### Finding the strain along [001] under uniaxial stress that gives TiNbSi4 (F222) a chosen mean nearest-neighbour distance

The strain along [001] under uniaxial stress is adjusted until the mean nearest-neighbour distance of TiNbSi4 (F222) lies within 0.002 Å of 2.554 Å. Each run uses PBEsol as implemented in CP2K. The calculations are available only at the following settings: -1.5, -0.75, 0, +0.75 and +1.5 %.

Starting at 0 %, the calculation returns 2.542 Å.

It is known that stretching a crystal usually moves its atoms apart. With the current value too low, this fixes the side on which the next setting lies. The run at +0.75 % gave 2.554 Å.

This result lies within the tolerance, so the search ends here.